GaSbTe2Se (Imm2): which strain along [001] under uniaxial stress gives a volume per atom of 28.116 Å³, to within 0.006 Å³? Calculations with PET-OMat-S in UPET 0.3.1 should answer this. The available settings are 0, +0.5, +1 and +1.5 %. No runs are possible between or beyond them.

Starting at +0.5 % gives 28.129 Å³. As the value is too high and stretching a crystal usually gives it more volume, the search moves to 0 %. This gives 28.100 Å³. The target of 28.116 Å³ lies between the results of the neighbouring settings 0 % and +0.5 %. Both fall outside tolerance, so the search stops here. +0.5 % is the nearer, at 28.129 Å³. A straight line between them meets the target at roughly +0.28 %.